Which of 12 crystals of space group P1 has a mean nearest-neighbour distance of 2.2624 Å, within 0.0200 Å? The mean nearest-neighbour distance is calculated for one candidate at a time with PBEsol in VASP 6.6.1. The table lists the known mean atomic mass of every candidate.

```
candidate     mean atomic mass (u)
MgZnCd2Te2S2                  79.2
Al10GaInP6N6                  30.2
Al3In5N8                      47.9
Pd4Te3SeS4                    84.6
Mg2InCuSe4                    67.9
K3NaH4S4                      22.7
Cu4SiGeS6                     45.6
Al2GaInSbAs3                  73.1
SiGe2As4CO2                   51.7
InCuTeS                       84.5
Sc3Al2InN6                    32.3
Cu2HgGeS4                     66.1
```

Among crystals of space group P1, a higher mean atomic mass has mostly gone with a larger mean nearest-neighbour distance in earlier results. The choice of candidates follows this rule.

The first candidate, Al3In5N8, gives a mean nearest-neighbour distance of 1.9722 Å. Since the value is too low, Al2GaInSbAs3 follows, with its higher mean atomic mass of 73.1 u. The result is 2.5030 Å. From the last two results, a linear estimate gives a mean atomic mass of about 61.7 u. The closest candidate left is Cu2HgGeS4 (66.1 u), which gives 2.2741 Å. The search ends here, as this crystal fulfils the requirement.